Target: a surface energy of 0.378 J/m², within 0.070 J/m². Candidates: 12 films that contain gallium. Method: PBEsol in the unnamed plane-wave code, one candidate per run. Known values of the mean nearest-neighbour distance, from previous calculations, for all candidates:

| candidate | crystal structure | film | mean nearest-neighbour distance (Å) |
|---|---|---|---|
| GaN(10-10) | wurtzite | 11.0 Å | 1.891 |
| AlGaIn2As3P(010) | Cm | 10.3 Å | 2.445 |
| ScGaO3(11-20) | R3c | 5.2 Å | 1.927 |
| GaInAg2Se4(100) | I-4 | 6.0 Å | 2.419 |
| ScGa2InN4(11-20) | P3m1 | 8.4 Å | 1.962 |
| Ga3In2Sb5(11-20) | R3m | 4.4 Å | 2.660 |
| AlGa2Sb3(110) | C222_1 | 5.8 Å | 2.622 |
| MnGaNi2(100) | I4/mmm | 5.6 Å | 2.439 |
| Al5GaN6(10-10) | P31m | 14.1 Å | 1.864 |
| Al2GaAsP2(010) | Imm2 | 3.9 Å | 2.313 |
| SrAlGaSe4(101) | P4/nbm | 12.0 Å | 2.466 |
| Li3AlGa2Se3S3(010) | Cm | 11.0 Å | 2.371 |

Previous results on films that contain gallium indicate that the surface energy is mostly lower when the mean nearest-neighbour distance is larger. This trend directs the search.

The first candidate is GaInAg2Se4(100). Its surface energy comes out as 0.585 J/m².

Above target, so the next candidate is AlGaIn2As3P(010), with a larger mean nearest-neighbour distance of 2.445 Å. It gives 0.666 J/m².

The result for AlGaIn2As3P(010) moved away from the target, against the rule of thumb. The mean nearest-neighbour distance alone does not decide the outcome. The search continues. Since the value is above the target, the search moves to a larger mean nearest-neighbour distance. AlGa2Sb3(110), at 2.622 Å, yields 0.703 J/m².

AlGa2Sb3(110) moved the value away from the target. The mean nearest-neighbour distance is therefore not the only factor, and the search continues. Since the value is above the target, the search moves to a larger mean nearest-neighbour distance. Ga3In2Sb5(11-20), at 2.660 Å, yields 0.403 J/m².

This crystal is the one sought, and the search stops after four runs.